Which of 14 crystals of space group P1 has a band gap of 2.79 eV, within 0.10 eV? We calculate the band gap for one candidate at a time with PBEsol in VASP 6.6.1.

Each candidate's mean atomic mass is already available. The table lists it.

| candidate | mean atomic mass (u) |
|---|---|
| CoCuAgRh | 83.3 |
| Ga2CuAgSe4 | 78.3 |
| Zn4AsPH2O10 | 29.4 |
| Si4Ge4Sn3Pb | 80.5 |
| Sc4AlGa2BN8 | 29.3 |
| Al2CdTe2Se2 | 82.8 |
| GeSnTeS3 | 69.2 |
| La8Se3S5O4 | 78.6 |
| GeO2 | 34.9 |
| ZnCdHgTe3 | 126.9 |
| Y2Sc6AlGaN10 | 34.2 |
| Zn3Al6In | 47.3 |
| Pd4Te3Se4S | 96.4 |
| Ag4SiGeS6 | 60.4 |

Among crystals of space group P1, a higher mean atomic mass has mostly gone with a smaller band gap in earlier results. The search uses this to choose candidates.

First we calculate GeSnTeS3: the band gap is 1.27 eV.

Since the value is below the target, the next choice is Zn4AsPH2O10, whose mean atomic mass is lower at 29.4 u. The result is 2.78 eV.

This is the crystal the search was looking for.